Our task is to find, among 11 crystals with the cubic perovskite structure, a crystal whose minimum direct gap is 3.796 eV, within 0.200 eV. We use LDA in Elk 10.4.9 and calculate one candidate after another. Keep in mind that the structures were first relaxed with PBE, and only then were the values calculated with another method.

Before we start, the table shows the known mean atomic mass of every candidate.

\begin{tabular}{lr}
\hline
candidate & mean atomic mass (u) \\
\hline
RbMgF3 & 33.35 \\
CsHgF3 & 78.10 \\
SrSnO3 & 50.87 \\
CaSnO3 & 41.36 \\
CsMgF3 & 42.84 \\
NaMgF3 & 20.86 \\
KMgF3 & 24.08 \\
SrHfO3 & 62.82 \\
PbTiO3 & 60.61 \\
CsCdF3 & 60.46 \\
YAlO3 & 32.78 \\
\hline
\end{tabular}

Earlier results for crystals with the cubic perovskite structure show that those with a higher mean atomic mass mostly have a smaller minimum direct gap. We use this to guide our choice.

For CsMgF3, the first one we try, the minimum direct gap is 6.381 eV. The value is above the target. We move to a higher mean atomic mass and pick SrHfO3, with 62.82 u, which gives 3.821 eV. So this is the crystal we were looking for, and the search stops here after two runs.